We have 16 crystals that contain arsenic and want the one whose longitudinal speed of sound is 6.809 km/s, within 0.200 km/s. Each candidate gets its own SevenNet-l3i5 calculation in SevenNet, one after another.

Each candidate's mean atomic mass is already available, as listed here:

| candidate | structure | mean atomic mass (u) |
|---|---|---|
| Al3As2P | Imm2 | 44 |
| CaLaPd4As4 | C2/m | 90 |
| Mo3AsP2 | R32 | 71 |
| NiAs3 | Im-3 | 71 |
| Al4As3P | Pmm2 | 45 |
| Y2AsPO8 | I-4m2 | 34 |
| Au3AsSe3 | R3c | 129 |
| Al3SbAs2 | C222 | 59 |
| CdSnAs2 | I-42d | 95 |
| Tl3As5O9 | P31m | 67 |
| AlGa4SbAsP3 | Cm | 60 |
| Nb2As3 | C2/m | 82 |
| Al2Ga4As3P3 | P3m1 | 54 |
| LiAg2AsO4 | I-42m | 45 |
| Al4SbAsP2 | Pmm2 | 46 |
| Sc2AsPO8 | I-4m2 | 27 |

What guides the choice is a trend in earlier results for crystals that contain arsenic: where the mean atomic mass is higher, the longitudinal speed of sound is mostly lower.

Beginning with Nb2As3, we get a longitudinal speed of sound of 4.550 km/s. The value is too low. The next choice is therefore Al4SbAsP2, which has a lower mean atomic mass of 46 u, and its result is 5.791 km/s. We're below the target, so we pick Sc2AsPO8, whose mean atomic mass of 27 u is lower. That gives 7.812 km/s. A straight line through the last two results puts the target at a mean atomic mass of about 36 u. Among the candidates left, Y2AsPO8 comes nearest with 34 u, and it gives 6.731 km/s. That matches the target of 6.809 km/s, so this is the crystal the search was after.